Goal: a mean nearest-neighbour distance of 3.082 Å (within 0.002 Å) for Bi (R-3m), to be reached by adjusting the shear strain between [1-100] and [0001]. All runs used revPBE+D3(BJ) in CP2K. Only the settings 0, +1.5, +3 and +4.5 % were available for runs.

First run at +4.5 %: 3.052 Å. The result of the first run, made at an end of the range of settings, was too low. That left only the settings on one side. +3 % was tried next and gave 3.060 Å. The last two results, joined by a straight line, put the target near -1.1 %. The next run was at 0 %, the closest available, and gave 3.083 Å. That met the target within the tolerance. The search was closed after three runs.